We want the share of Sb replaced by As at which Ga2SbP (P-4m2) has a band gap of 1.3 eV, give or take 0.1 eV. The runs below use PBE0 in the unnamed code. Before these calculations, the structures had been relaxed with a different method, PBE. For this one, runs can be done at 0, 33.3, 66.7 and 100 % and nowhere in between.

The first run, at 33.3 %, gives 1.6 eV. Too high, but a single run doesn't show the trend. A second run at 100 % gives 2.3 eV. The linear estimate through the last two runs is about 5 %. Running the nearest setting, 0 %, gives 1.3 eV. The result is within the tolerance around the target, which ends the search after three runs.